We look for a crystal with a density of 6.20 g/cm³, within 0.30 g/cm³. There are 14 crystals of three elements to choose from. Each candidate is calculated on its own, with SevenNet-l3i5 in SevenNet.

Each candidate has a known mean atomic mass. You find it in the following table.

| candidate | structure | mean atomic mass (u) |
|---|---|---|
| HfSi7C8 | P3m1 | 29.4 |
| ZrMnO3 | R-3 | 38.8 |
| CaNi2Si2 | I4/mmm | 42.7 |
| Ba4Ta2O9 | P6_3/m | 70.3 |
| LaZn3Si2 | P6/mmm | 65.2 |
| WSnO5 | Pm | 54.6 |
| CuAg2Sn3 | R-3c | 105.9 |
| Al4CuRu | R-3m | 45.4 |
| CdPtPb | P4/nmm | 171.6 |
| Si4SnC5 | P3m1 | 29.1 |
| Hf2InC | P6_3/mmc | 121.0 |
| SiGe2Sn | Cm | 73.0 |
| BaCu2O2 | I4_1/amd | 59.3 |
| Cu2SeO | R-3m | 55.5 |

Among crystals of three elements, the density is mostly higher where the mean atomic mass is higher. This is known from earlier results. We choose candidates with it in mind.

First we calculate HfSi7C8. Its density is 4.38 g/cm³.

This falls short. We try Cu2SeO, with a higher mean atomic mass of 55.5 u. It gives 7.16 g/cm³.

A straight line through the last two results puts the target at a mean atomic mass of about 46.5 u. Of the crystals left, Al4CuRu comes nearest, with 45.4 u. It gives 4.47 g/cm³.

From the last two points, a straight line suggests a mean atomic mass near 51.9 u. We take WSnO5, which has 54.6 u. The result is 6.34 g/cm³.

This is the crystal we were looking for.